# Matching a maximum gap near the Fermi level within point defects in crystals that contain arsenic

Among 14 point defects in crystals that contain arsenic, one with a maximum gap near the Fermi level of 1.48 eV (tolerance 0.09 eV) is wanted. Candidates are calculated singly with HSE06 in the unnamed code. Previous calculations provide the change in volume per atom of every candidate, as listed below.

```
candidate,crystal structure,defect,change in volume (%)
ZnCdSi2As4,I-4,"Hg-doped, cell of 64 atoms",0.64
AlAs,zinc blende,3.7% Bi,1.28
MgSnAsP,I2_12_12_1,"Te-doped, cell of 32 atoms",1.83
Ba2ZnAsN,P2_1/m,"Cu-doped, cell of 40 atoms",-0.29
CdGeAs2,I-42d,"Zn-doped, cell of 40 atoms",-1.02
Mg2AsN3,Cmc2_1,"S-doped, cell of 48 atoms",3.12
Ga5InBAs7,R3m,5% Be,-1.21
Zn2Sn2Sb3As,C2,"Si-doped, cell of 32 atoms",-1.75
LaAsO4,I4_1/a,"Sb-doped, cell of 60 atoms",0.92
Al4In3As7,R3m,"Si-doped, cell of 42 atoms",0.08
Zn2GeSnAs4,I-4,"In-doped, cell of 40 atoms",-0.10
La2Zn2SbAsO2,P4mm,"Cd-doped, cell of 32 atoms",1.06
Ag3AsS4,Pmn2_1,"Se-doped, cell of 32 atoms",0.81
ZnIn2SnAs4,I-42m,"Te-doped, cell of 32 atoms",2.48
```

Previous results for point defects in crystals that contain arsenic show change in volume per atom and maximum gap near the Fermi level rising together in most cases, with a larger change in volume per atom usually paired with a larger maximum gap near the Fermi level. This guides the selection.

The search begins with In-doped Zn2GeSnAs4, whose maximum gap near the Fermi level is 0.81 eV.

Too low. The next candidate, Se-doped Ag3AsS4, has a larger change in volume per atom of 0.81 % and gives 1.52 eV.

With this result, the sought crystal is found and the search is complete.